# Crystals that contain arsenic screened for a target density

Here the question is which of 9 crystals that contain arsenic reaches a density of 5.841 g/cm³ within 0.100 g/cm³, answered by calculating one candidate at a time with LDA in VASP 6.6.1.

Each candidate's mean atomic mass, known before the search, is shown below.

| candidate | structure | mean atomic mass (u) |
|---|---|---|
| SrPd2As2 | I4/mmm | 90.06 |
| BAs | I4/mmm | 42.87 |
| SrSn2As2 | R-3m | 94.98 |
| InAs | Imm2 | 94.87 |
| AsTe | rock salt | 101.26 |
| SbAs | rock salt | 98.34 |
| Ca2AsI | R-3m | 70.49 |
| GaAs | wurtzite | 72.32 |
| AsTe | CsCl type | 101.26 |

Among crystals that contain arsenic, a higher mean atomic mass has mostly gone with a higher density in earlier results, and the choice of candidates follows this trend.

To begin, InAs is taken, giving a density of 5.602 g/cm³.

Since the value falls short, a candidate with a higher mean atomic mass comes next. That is SbAs (98.34 u), which gives 6.931 g/cm³.

The value lies above the target. The search therefore moves to SrSn2As2, whose mean atomic mass of 94.98 u is lower, and obtains 5.972 g/cm³.

At the end of the search, no candidate matched. The results so far, combined with the rule that guided the selection, narrow the expected mean atomic mass to values between 94.87 u and 94.98 u. No candidate left untried falls within these bounds. The closest result, 5.972 g/cm³, was obtained for SrSn2As2 over three runs in total.